### GaAlN2 (P3m1): biaxial strain in the (0001) plane required for a target band gap

We seek the biaxial strain in the (0001) plane at which the band gap of GaAlN2 (P3m1) reaches 3.949 eV within 0.020 eV, using calculations with HSE06@PBE in GPAW 26.7.0. Prior to these calculations, the structures were relaxed with PBE. Calculations are available only at -2.4, -1.2, 0, +1.2 and +2.4 %.

A first run at 0 % gives 3.845 eV.

This is too low, and one run does not show which way to go, so a second run is made at -2.4 %. It gives 3.954 eV. The result matches the target of 3.949 eV within tolerance, and no further runs are needed.